**Crystals that contain tungsten: identification of a crystal with a target volume per atom**

Which of 11 crystals that contain tungsten has a volume per atom of 16.81 Å³ within 0.20 Å³? Candidates are calculated one after the other with LDA in VASP. For all candidates the mean atomic mass is available in advance:

| candidate | mean atomic mass (u) |
|---|---|
| Sr2CuWO6 (Fm-3m) | 52 |
| WSO6 (P6/mmm) | 39 |
| Sr2CoWO6 (I4/m) | 51 |
| TaIr2WO8 (Cmm2) | 73 |
| WSi2C3 (I-4m2) | 46 |
| Ta3Al5W2 (P4/mmm) | 105 |
| Ta3W (Fm-3m) | 182 |
| WO2F (P4/mmm) | 59 |
| CoWAs (P4/nmm) | 106 |
| Hf2NbWO8 (Cmmm) | 63 |
| AlNi2W (Heusler) | 82 |

In earlier results for crystals that contain tungsten, mean atomic mass and volume per atom mostly increase together. Candidates are chosen accordingly.

First run: TaIr2WO8, with a volume per atom of 10.99 Å³. Below target. Next is Ta3W, with a higher mean atomic mass (182 u). Result: 16.72 Å³. The result matches the target, which identifies this crystal as the one sought and ends the search.